## Finding the biaxial strain in the (0001) plane that gives MgZnO2 (R3m) a chosen density

The task: find the biaxial strain in the (0001) plane at which MgZnO2 (R3m) has a density of 4.177 g/cm³, give or take 0.005 g/cm³. Calculations with rigid-ion Morse, run in LAMMPS, will answer it. In this tutorial, the only settings we can run are -0.75, 0, +0.75 and +1.5 %.

To begin, a run at 0 % yields 4.252 g/cm³. So far the value is too high. Since stretching a crystal usually lowers its density, the next setting should lie on the side this points to, so we try +1.5 %. It gives 4.180 g/cm³. This result is close enough to the target of 4.177 g/cm³, and the search stops here after two runs.